At which pressure does the lattice parameter a of ReO3 (ReO3 type) reach 3.7429 Å, within 0.0040 Å? This is answered here by calculations with MACE-MPA-0 in MACE 0.3.16. For reference, the available settings are 0, 5, 10 and 20 GPa, and no others.

A first run is made at 0 GPa. The result is 3.7906 Å.

It is known that pressure usually shortens the lattice parameters. With the current value too high, the next setting to try is 5 GPa, which yields 3.7643 Å.

A linear estimate based on the two most recent runs points to about 9.1 GPa. Running at the nearest setting, 10 GPa, gives 3.7411 Å.

That is close enough to the target of 3.7429 Å, and the search stops here.